### Search over biaxial strain in the (11-20) plane for a target Fermi velocity of Au (hcp)

Using VASP with PBE, I looked for the biaxial strain in the (11-20) plane at which the Fermi velocity of Au (hcp) came to 12.460 ×10⁵ m/s, allowing a deviation of 0.040 ×10⁵ m/s. The set of settings open to calculation was -1.6, -0.8, 0, +0.8 and +1.6 %, and nothing else.

I started at +1.6 %, which gave 12.862 ×10⁵ m/s.

The result from the first run, made at an end setting, was too high. Because no setting existed past that end, the search could only continue in one direction, and +0.8 % gave 12.672 ×10⁵ m/s.

The last two runs, joined by a straight line, pointed to about -0.09 %. The closest setting I could use was 0 %, and it gave 12.447 ×10⁵ m/s.

With that run inside the tolerance, the search was complete after three runs.